# Which biaxial strain in the (010) plane gives HfTi3Si4 (Pmmm) the wanted density

We search for the biaxial strain in the (010) plane that brings the density of HfTi3Si4 (Pmmm) to 5.802 g/cm³, with a tolerance of 0.004 g/cm³. Each run uses PBE in VASP. Only the settings 0, +1.5, +3 and +4.5 % are available for runs.

The search begins at 0 %, with a result of 5.864 g/cm³. The value so far is too high. Since stretching a crystal usually lowers its density, the next run uses +3 %. It gives 5.805 g/cm³. The value is close enough to the target, so the search ends after two runs.